Aim: a crystal among 10 crystals of three elements with a volume per atom of 20.81 Å³, within 0.40 Å³. Method: MACE-MPA-0 in MACE 0.3.16, one candidate at a time.

The mean atomic mass is already known for each candidate:

| candidate | mean atomic mass (u) |
|---|---|
| AlPtMo6 (Pm-3) | 99.72 |
| FeCoB (Ima2) | 41.86 |
| RhIrO4 (Pmn2_1) | 59.85 |
| Al2CuAg (Pmm2) | 56.34 |
| KHgO (C2/m) | 85.23 |
| Ti3NO2 (P-3m1) | 31.60 |
| Ni3PtSi4 (Pm) | 60.44 |
| ZrCrN2 (P-3m1) | 42.81 |
| TiTaN (P4/nmm) | 80.94 |
| Sc2TlP3 (P-6m2) | 64.54 |

I guide the choice by a trend seen in earlier results for crystals of three elements: those with a higher mean atomic mass mostly have a larger volume per atom. I begin with KHgO and obtain a volume per atom of 26.02 Å³. The last value is too high. I continue with Sc2TlP3, whose mean atomic mass of 64.54 u is lower, and get 20.96 Å³. The result is close enough to 20.81 Å³, so this crystal is my answer.